Here's the question. We have 11 crystals of space group Cmc2_1. Which one has a band gap of 3.71 eV, within 0.10 eV? We calculate the band gap with PBEsol in Quantum ESPRESSO 7.5, one candidate at a time.

Earlier calculations gave the mean nearest-neighbour distance for every candidate. The table lists them.

```
candidate  mean nearest-neighbour distance (Å)
Si2SnC3                                   1.93
Sc2NbO5                                   1.99
BaSrZnP2                                  2.72
Al2O3                                     1.73
Zn3SO2                                    2.04
Al4CO4                                    1.81
Li2SiO3                                   1.72
Li2GeO3                                   1.81
SiSn2C3                                   1.98
Si2As2O                                   1.94
Li2SnO3                                   1.94
```

Here is a useful trend. Among crystals of space group Cmc2_1, when the mean nearest-neighbour distance is larger, the band gap is mostly smaller. Earlier results show this. We follow it.

First candidate: SiSn2C3. Result: 2.24 eV. Below target. Next is Al2O3, whose mean nearest-neighbour distance is smaller, at 1.73 Å. We get 4.16 eV. Above target. Next is Al4CO4, whose mean nearest-neighbour distance is larger, at 1.81 Å. We get 3.78 eV. That matches 3.71 eV. This is the one. It took three runs.